We search 12 crystals of space group I-42m for one with a volume per atom of 11.77 Å³, within 0.70 Å³, and calculate each candidate in turn with PBE in the unnamed plane-wave code.

Below, each candidate comes with its known mean atomic mass.

```json
[
  {"candidate": "Cu2HgSnS4", "mean atomic mass (u)": 72},
  {"candidate": "HfNb3S8", "mean atomic mass (u)": 59},
  {"candidate": "CaBe3O4", "mean atomic mass (u)": 16},
  {"candidate": "Be3CoO4", "mean atomic mass (u)": 19},
  {"candidate": "Zr3HfO8", "mean atomic mass (u)": 48},
  {"candidate": "Zr2HfSnO8", "mean atomic mass (u)": 51},
  {"candidate": "Cu2ZnSnS4", "mean atomic mass (u)": 55},
  {"candidate": "SrZr2PbO6", "mean atomic mass (u)": 57},
  {"candidate": "In4Sb3As", "mean atomic mass (u)": 112},
  {"candidate": "CdAg2GeSe4", "mean atomic mass (u)": 90},
  {"candidate": "NiPb3P4", "mean atomic mass (u)": 101},
  {"candidate": "CdCu2GeSe4", "mean atomic mass (u)": 79}
]
```

The choice of candidates follows earlier results for crystals of space group I-42m, in which those with a higher mean atomic mass mostly show a larger volume per atom.

The first candidate is SrZr2PbO6, and its volume per atom comes out as 14.30 Å³. We need a lower result, so we take Zr3HfO8, with a lower mean atomic mass of 48 u. The calculation gives 11.51 Å³. We reach the target with Zr3HfO8 at 11.51 Å³, after two runs in all.